A shear modulus of 82 GPa, within 4 GPa, is the target for a search among 11 crystals with the zinc-blende structure. The calculations use PBEsol in CP2K 2026.2, one candidate after another.

From earlier calculations, the candidates have the following values of volume per atom:

```
candidate  volume per atom (Å³)
ZnTe                     28.456
CuBr                     21.921
HfN                      14.320
CdTe                     34.869
SnC                      16.630
ScN                      14.224
GeC                      12.264
CuI                      26.702
GaN                      11.553
BSb                      18.445
CuCl                     18.539
```

Among crystals with the zinc-blende structure, a larger volume per atom has mostly gone with a lower shear modulus in earlier results, and the search uses this as a guide.

The calculation for HfN comes first and yields 89 GPa.

Since the value lies above the target, SnC is chosen next for its larger volume per atom of 16.630 Å³. It yields 87 GPa.

Drawing a straight line through the last two results gives a volume per atom of about 22.405 Å³. CuBr, with 21.921 Å³, lies nearest and yields 12 GPa.

A straight line through the two latest results gives about 16.983 Å³ for the volume per atom. The nearest candidate left, BSb at 18.445 Å³, gives 85 GPa.

The result lies within the tolerance, so this crystal is the one sought. The search took four runs.